Which of these 10 crystals of four elements has a maximum zone-centre phonon frequency without LO shift of 260.05 cm⁻¹, within 20.00 cm⁻¹? I calculated the maximum zone-centre phonon frequency without LO shift one candidate at a time with MACE-MPA-0+D3(BJ) in MACE 0.3.16. For reference, the mean atomic mass of each candidate, known beforehand:

\begin{tabular}{lrr}
\hline
candidate & structure & mean atomic mass (u) \\
\hline
Al8Te2Se3S3 & P3m1 & 50 \\
ScZnAlO4 & Imma & 29 \\
Al2GaInSe6 & R3 & 71 \\
La2SnPbO6 & R-3 & 70 \\
KYTi2O6 & Amm2 & 32 \\
PrBiTe2Cl2 & P4mm & 113 \\
Hf2SiGeO8 & I-4 & 49 \\
Mg3Zn2CdS6 & P3m1 & 42 \\
ZnGe2SnN4 & Cm & 48 \\
PtSnSe2S2 & P2/m & 89 \\
\hline
\end{tabular}

The choice leans on earlier results for crystals of four elements, where a higher mean atomic mass has mostly meant a lower maximum zone-centre phonon frequency without LO shift.

I started with Al8Te2Se3S3, which gives a maximum zone-centre phonon frequency without LO shift of 410.97 cm⁻¹. The result is above the target, so the next candidate should have a higher mean atomic mass. La2SnPbO6 has 70 u and comes out at 571.12 cm⁻¹. Against the rule of thumb, La2SnPbO6 moved away from the target. Mean atomic mass is a guide, not the whole story. Since the value is too high, the next candidate has a higher mean atomic mass. That is PrBiTe2Cl2, with 113 u. Its result is 252.17 cm⁻¹. This crystal fits the target of 260.05 cm⁻¹. The search ends here.